# Selecting from crystals that contain aluminium by minimum direct gap

Among 10 crystals that contain aluminium, which one has a minimum direct gap of 3.516 eV, within 0.100 eV? To answer this, we calculate the minimum direct gap with r2SCAN in VASP 6.6.1, one candidate after another. A prior relaxation with PBEsol provided the crystal structures. The table gives the mean atomic mass of each candidate. These values are known in advance.

```
candidate    structure  mean atomic mass (u)
Al3Ga4BiAs6      I-4m2                  72.7
YSc2AlN4          C2/m                  32.7
AlInCdO4           R3m                  45.5
KAl2TlH8          Cmmm                  25.5
La2ScAlO6        P-6m2                  44.6
ScAl7N8             Cm                  21.6
AlGa4As3P2         R3m                  59.3
AlB2N3          Cmc2_1                  15.1
Al3Ga2InN6        P3m1                  34.9
YScAl2N4           R3m                  30.5
```

Among crystals that contain aluminium, a higher mean atomic mass mostly goes with a smaller minimum direct gap. We use this to guide the search. The first candidate is Al3Ga2InN6. Its minimum direct gap comes out as 1.580 eV. The value is too low. A lower mean atomic mass is called for, so AlB2N3 comes next (15.1 u). The result is 4.986 eV. A linear estimate from the last two results points to a mean atomic mass near 23.6 u. The closest candidate left is KAl2TlH8, with 25.5 u. Its value is 2.914 eV. On a linear estimate, the target corresponds to a mean atomic mass of about 22.5 u. The nearest remaining candidate is ScAl7N8, with a mean atomic mass of 21.6 u. It yields 4.644 eV. This search closes without a result after four runs. Its guiding rule and the values found so far point to a mean atomic mass above 21.6 u and below 25.5 u. No candidate left untried lies in that window. The best approach was 2.914 eV, for KAl2TlH8.